Selection among crystals of space group P4/mmm by density of states near the Fermi level

Problem: which of 11 crystals of space group P4/mmm has a density of states near the Fermi level of 0.8 states/eV per atom within 0.1 states/eV per atom? The density of states near the Fermi level is calculated one candidate at a time with vdW-DF-cx in VASP 6.6.1. Crystal structures were relaxed beforehand with PBE. Known mean atomic mass of the candidates:

```
candidate    mean atomic mass (u)
Fe7CoN2                        48
Sr2ZrNbO6                      46
MnFe7N2                        47
Al2CoCu                        44
Sr2TiNbO6                      41
Fe7NiN2                        48
La2AlFeO6                      46
Sr2NbSnO6                      48
Fe2NiCu                        58
Fe5Co2Ni2Pd                    62
Fe2CoPd                        69
```

For crystals of space group P4/mmm, earlier results indicate that the density of states near the Fermi level is mostly higher where the mean atomic mass is higher. The search uses this as a guide.

The first candidate is Sr2ZrNbO6, with a density of states near the Fermi level of 0.2 states/eV per atom. The value is below the target, which calls for a higher mean atomic mass. Fe2NiCu, at 58 u, gives 0.8 states/eV per atom. This is the crystal sought. The search is complete after two runs.